This section looks for a crystal among 17 crystals of four elements whose maximum zone-centre phonon frequency without LO shift is 299.0 cm⁻¹, within 20.0 cm⁻¹. Candidates are calculated one after another with PBEsol in GPAW 26.7.0.

From earlier calculations, the candidates have the following values of the bulk modulus.

```
candidate	structure	bulk modulus (GPa)
Na2Li2SeS	R3m	32.17
CsTiTlBr6	P3m1	10.19
MgZnCdTe3	P3m1	42.16
Al4Bi2SbP	Pmm2	54.25
La2LuScO6	P-6m2	143.91
AlInSbP	Pmm2	59.08
InCd2AuSe4	I-42m	56.68
Sr2HfSnO6	C2/m	163.16
KAgMo2C2	P-6m2	111.99
TiAlIrRu	P4mm	239.46
TiIrWMo	F-43m	277.45
SrTi2PbO6	Pmm2	127.49
MgZn2HgS4	P3m1	66.84
Mg2ZnCdO4	P3m1	117.58
CaMgHfGe2	Cmmm	79.50
Ag2PbAsI	P3m1	40.61
TiAlWMo	P4mm	191.94
```

Earlier results for crystals of four elements show that those with a higher bulk modulus mostly have a higher maximum zone-centre phonon frequency without LO shift. This guides the choice of candidates.

For InCd2AuSe4, the first candidate, the result is 204.3 cm⁻¹. The result falls short of the target. Moving to a higher bulk modulus, the next candidate is CaMgHfGe2 (79.50 GPa), which gives 288.4 cm⁻¹. This crystal is the one that was looked for, found after two runs.